For LaYAl2O6 (P4/mmm), the volume per atom depends on the biaxial strain in the (001) plane. We look for the setting that gives 10.93 Å³, within 0.03 Å³, using PBE in GPAW 26.7.0. Not every setting can be computed. The runs are limited to -1.5, 0, +1.5 and +3 %.

The first run, at +3 %, gives 11.15 Å³. Here the result is too high. Since stretching a crystal usually gives it more volume, we can tell where to look rather than guess. The next run uses +1.5 %, and it yields 10.93 Å³. That value is near enough to the target, so we stop after two runs.